To find out which pressure brought the band gap of TlReS4 (I4_1/amd) to 0.67 eV (within 0.02 eV), I did a series of calculations in GPAW 26.7.0 with PBE. Only the settings 0, 1, 2 and 3 GPa were available for runs, so I could not check anything in between.

My first run was at 3 GPa. It gave 0.46 eV.

The result from the first run, made at an end setting, was too low. Because no setting existed past that end, the search could only continue in one direction, and 1 GPa gave 0.66 eV.

The result was within the tolerance, which ended the search after two runs.